The pressure needed for a set lattice parameter c of NbP (I4_1md)

For NbP (I4_1md), find the pressure that gives a lattice parameter c of 11.1731 Å, within 0.0100 Å. Method r2SCAN, program VASP. Only 0, 3, 6 and 12 GPa are available as settings.

Run 1, at 0 GPa, gives 11.4596 Å.
So far the value is too high. It is known that pressure usually shortens the lattice parameters, so the next run uses 3 GPa and gives 11.3876 Å.
A straight line through the last two runs reaches the target near 11.9 GPa. The nearest available setting is 12 GPa, which gives 11.1696 Å.
This is within tolerance, and the search ends after three runs.

Each run made so far appears below, in the order it was made.

| pressure (GPa) | c (Å) |
|---|---|
| 0 | 11.4596 |
| 3 | 11.3876 |
| 12 | 11.1696 |